Among 10 crystals of space group I4mm, I want one whose effective electron mass is 0.901 mₑ, within 0.040 mₑ. I run mBJ in VASP, one candidate after another. The geometries come from an earlier PBE relaxation. Each candidate's minimum direct gap, taken from earlier calculations, is shown below.

```
candidate  minimum direct gap (eV)
TaSbO5                       3.356
CaYGaO4                      5.521
LaMgAlO4                     3.965
CaYScO4                      4.890
YInBN3                       0.787
LaMgScO4                     4.100
KLi2AuO2                     4.384
YAlInN3                      1.801
YGaInN3                      1.281
LaLuMgO4                     4.397
```

Previous results for crystals of space group I4mm link minimum direct gap and effective electron mass. Those with a larger minimum direct gap mostly have a larger effective electron mass, and I choose on that basis. I begin with KLi2AuO2 and get an effective electron mass of 1.201 mₑ. Too high. Moving to a smaller minimum direct gap, the next choice is TaSbO5 (3.356 eV), which yields 0.879 mₑ. That is the crystal sought. I needed two runs to find it.